The task is to identify which of 8 crystals of space group I4/mmm that contain nitrogen has a lattice parameter a of 4.105 Å within 0.040 Å. Candidates are calculated one after another with TPSS, using VASP 6.6.1. The table below summarizes the mean atomic mass of each candidate, which does not need to be calculated.

| candidate | mean atomic mass (u) |
|---|---|
| Ca2ZnN2 | 34.7 |
| GaIn2N3 | 56.9 |
| Ba2BeN2 | 62.3 |
| Sc2GaN3 | 33.6 |
| Ba2CaN2 | 68.6 |
| Sr2ZnN2 | 53.7 |
| Ba2ZnN2 | 73.6 |
| Al2GaN3 | 27.6 |

Among crystals of space group I4/mmm that contain nitrogen, earlier results indicate that the lattice parameter a is mostly larger where the mean atomic mass is higher. This trend was used in selecting candidates.

The first candidate is GaIn2N3, for which a lattice parameter a of 3.243 Å is obtained. Since the value is too low, the search moves to a higher mean atomic mass. For Ba2ZnN2, with 73.6 u, 4.168 Å is obtained. Assuming a linear relation between the last two points, the target corresponds to a mean atomic mass of roughly 72.5 u. Among the candidates left, Ba2CaN2 is closest at 68.6 u, and it yields 4.084 Å. This is within the tolerance of the target, 4.105 Å, and this crystal is therefore identified as the one sought. The search ended after three runs.